The question addressed here is which of 10 crystals that contain tin reaches a minimum direct gap of 2.4 eV, with a tolerance of 0.1 eV. It is answered by calculating the minimum direct gap with rSCAN in VASP, candidate by candidate.

For each candidate, the mean nearest-neighbour distance is available from earlier work and appears in the table below.

<table>
<tr><th>candidate</th><th>mean nearest-neighbour distance (Å)</th></tr>
<tr><td>Hf2SnO6 (C2)</td><td>1.93</td></tr>
<tr><td>CdSnO3 (R-3)</td><td>2.09</td></tr>
<tr><td>SnO2 (P3_121)</td><td>1.95</td></tr>
<tr><td>GeSn3O8 (P2)</td><td>1.96</td></tr>
<tr><td>Si4Ge5Sn (I-4)</td><td>2.43</td></tr>
<tr><td>CaSnB2O6 (R-3)</td><td>1.54</td></tr>
<tr><td>Hf2GeSnO8 (Cmm2)</td><td>1.97</td></tr>
<tr><td>CdSnP2 (P-4m2)</td><td>2.54</td></tr>
<tr><td>Si2SnO6 (C2)</td><td>1.65</td></tr>
<tr><td>Hf2SnO6 (Immm)</td><td>2.17</td></tr>
</table>

The search is guided by earlier results for crystals that contain tin: in these, a larger mean nearest-neighbour distance is mostly accompanied by a smaller minimum direct gap.

The first candidate is GeSn3O8, whose minimum direct gap comes out as 2.1 eV. Too low. The search turns to Hf2SnO6 (C2), whose mean nearest-neighbour distance of 1.93 Å is smaller, and finds 4.3 eV. With the value too high, SnO2 is chosen next for its larger mean nearest-neighbour distance of 1.95 Å. The calculation returns 2.4 eV. This is close enough to the target of 2.4 eV, and the search concludes with this crystal after three runs.